We want the biaxial strain in the (001) plane at which B2PN (Cm) has a band gap of 0.863 eV, to within 0.020 eV. To find it we run PBEsol in VASP 6.6.1 at several settings. The setup allows runs at -1.5, -0.75, 0, +0.75 and +1.5 % and at nothing in between.

Our first setting is 0 %. It gives 0.655 eV. Too low, but one point says nothing about the direction. A second run at -1.5 % gives 0.428 eV. A linear estimate from the last two runs points to about +1.37 %. We run at the closest available setting, +1.5 %, and get 0.863 eV. The result lies within the tolerance, and we stop the search at this point.